This section looks at the mean nearest-neighbour distance of ZnCdTe2 (P-4m2). We look for the biaxial strain in the (001) plane where it equals 2.723 Å, within 0.001 Å. All runs use PBE in CP2K. The runs are limited to -3, -2, -1 and 0 %.

We start at 0 %. The result is 2.748 Å. The result was too high, so the setting had to change. From physics, stretching a crystal usually moves its atoms apart. This points to -2 %, which gave 2.732 Å. A straight line through the last two runs reaches the target at about -3.1 %. The nearest setting we can use is -3 %. It gives 2.723 Å. This is within the tolerance of the target, so the search ends.